**Selection of a crystal from films with (11-20) faces by its electron affinity**

Using PBE in SIESTA 5.4.2, we compute the electron affinity of 9 films with (11-20) faces one by one until a candidate reaches 3.05 eV within 0.04 eV. A preceding relaxation with LDA provides the crystal structures used here. The following table collects the band gap of each candidate as obtained in earlier calculations.

| candidate | crystal structure | film | band gap (eV) |
|---|---|---|---|
| MgCdTe2(11-20) | P3m1 | 6.8 Å | 2.51 |
| Ga3As2N(11-20) | P3m1 | 7.4 Å | 0.97 |
| Al3BAs4(11-20) | R3m | 7.7 Å | 0.89 |
| ZnHgTeSe(11-20) | R3m | 8.5 Å | 1.50 |
| Sc2InN3(11-20) | P3m1 | 3.4 Å | 1.65 |
| ScInCdO4(11-20) | R3m | 6.8 Å | 1.74 |
| Si3Ge(11-20) | P3m1 | 9.6 Å, H-capped | 1.35 |
| Zr2HfS6(11-20) | P-3m1 | 7.0 Å | 0.73 |
| AlIn4As2P3(11-20) | R3m | 4.1 Å | 1.84 |

The choice of candidates follows a trend seen in earlier results for films with (11-20) faces. In these, a larger band gap usually comes with a smaller electron affinity.

1. For Zr2HfS6(11-20), the first candidate, the calculation gives 4.56 eV.
2. A larger band gap should lower the result, so we calculate ScInCdO4(11-20), with 1.74 eV, and find 3.61 eV.
3. A straight line through the last two results puts the target at a band gap of about 2.34 eV. Of the remaining candidates, MgCdTe2(11-20) comes closest (2.51 eV) and gives 3.05 eV.

This makes it the crystal sought, and the search stops here.